The task is to find, among 11 crystals that contain indium, one whose minimum direct gap is 1.059 eV to within 0.050 eV. Each candidate is calculated separately with r2SCAN+D3(BJ) in GPAW 26.7.0.

From earlier calculations we know the formation energy of each candidate. These values are collected below.

```
candidate,formation energy (eV/atom)
In4TeSe2S (Cm),-0.62
In2SeS (Cm),-0.70
Ga3InS4 (P3m1),-0.80
GaIn5Se6 (Cm),-0.66
In3AsP2 (P3m1),-0.37
InTe (P-6m2),-0.45
In4SeS3 (P1),-0.73
In2SeS (P-3m1),-0.71
In8Se7S (Pm),-0.68
AlIn7Se8 (Cm),-0.68
In4TeSe2S (P3m1),-0.61
```

Earlier results for crystals that contain indium show that those with a higher formation energy mostly have a smaller minimum direct gap. This guides the choice. Our first choice is GaIn5Se6, and its minimum direct gap is 0.861 eV. To bring the value up, we pick a crystal whose formation energy is lower: In2SeS (P-3m1), at -0.71 eV/atom. The result is 1.061 eV. This is the crystal we were looking for, so the search ends here.